To identify which of 9 crystals of space group Pmm2 has a maximum zone-centre phonon frequency without LO shift of 655.36 cm⁻¹, within 10.00 cm⁻¹, candidates are calculated singly with PBE in CP2K 2026.2. Previously calculated values of volume per atom are as follows.

<table>
<tr><th>candidate</th><th>volume per atom (Å³)</th></tr>
<tr><td>AlInSbAs</td><td>29.863</td></tr>
<tr><td>CdGeCS</td><td>18.524</td></tr>
<tr><td>ScTi2TlS6</td><td>22.310</td></tr>
<tr><td>GaInSbP</td><td>28.420</td></tr>
<tr><td>ZnSnSbP</td><td>28.054</td></tr>
<tr><td>SrHf7</td><td>24.213</td></tr>
<tr><td>Ge7Pb</td><td>26.260</td></tr>
<tr><td>GaInSbAs</td><td>30.119</td></tr>
<tr><td>GaInSbN</td><td>22.027</td></tr>
</table>

Among crystals of space group Pmm2, those with a larger volume per atom have mostly had a lower maximum zone-centre phonon frequency without LO shift in earlier results, and the search uses this as a guide.

The first candidate is ScTi2TlS6, with a calculated maximum zone-centre phonon frequency without LO shift of 423.43 cm⁻¹.

Since the value falls short of the target, a crystal with a smaller volume per atom is chosen next. This is CdGeCS, at 18.524 Å³, which gives 660.56 cm⁻¹.

This lies inside the tolerance, which identifies this crystal as the one sought.